**Screening crystals that contain vanadium by volume per atom**

PBE+D3(BJ) calculations in VASP 6.6.1, one candidate at a time, are used to find which of 12 crystals that contain vanadium has a volume per atom of 27.30 Å³ to within 0.40 Å³. The mean atomic mass is already known for every candidate:

```json
[
  {"candidate": "TaVW2S8 (Pmm2)", "mean atomic mass (u)": 71},
  {"candidate": "VSe2 (CdI2 type)", "mean atomic mass (u)": 70},
  {"candidate": "VPtSe3S (Pm)", "mean atomic mass (u)": 86},
  {"candidate": "VWSe4 (P-3m1)", "mean atomic mass (u)": 92},
  {"candidate": "VMn3O8 (R-3m)", "mean atomic mass (u)": 29},
  {"candidate": "VSnTe4 (P-3m1)", "mean atomic mass (u)": 113},
  {"candidate": "ZrHfVSe6 (P3m1)", "mean atomic mass (u)": 88},
  {"candidate": "VSn2Se4S2 (C2/m)", "mean atomic mass (u)": 74},
  {"candidate": "VMn2SbTe5 (P3m1)", "mean atomic mass (u)": 102},
  {"candidate": "VWMo2S8 (Pmm2)", "mean atomic mass (u)": 57},
  {"candidate": "TaV2AsS6 (Cm)", "mean atomic mass (u)": 55},
  {"candidate": "VRhGe2Te6 (R3)", "mean atomic mass (u)": 106}
]
```

In earlier results for crystals that contain vanadium, mean atomic mass and volume per atom mostly rise together: a higher mean atomic mass goes with a larger volume per atom. The next candidate is chosen on that basis. First candidate: VWMo2S8, volume per atom 17.01 Å³. Too low, so a crystal with a higher mean atomic mass is next: VSnTe4 (mean atomic mass 113 u). It gives 27.24 Å³. This crystal meets the target within the tolerance. The search stops here.